For ZrS2 (CdI2 type), the effective electron mass depends on the biaxial strain in the (0001) plane. Runs with PBE+D3(BJ) in VASP 6.6.1 find the biaxial strain in the (0001) plane that gives 0.489 mₑ, within 0.004 mₑ. Only the settings -1.5, -1, -0.5 and 0 % can be computed.

The first run, at 0 %, gives 0.578 mₑ.
The first run used a setting at one end of the range. Its value was too high. Only settings on one side remain. The next run uses -1 %. It gives 0.515 mₑ.
Drawing a straight line through the last two results points to about -1.41 %. The next run is at -1.5 %, the nearest possible. It gives 0.489 mₑ.
This matches 0.489 mₑ within the tolerance. The search stops after three runs.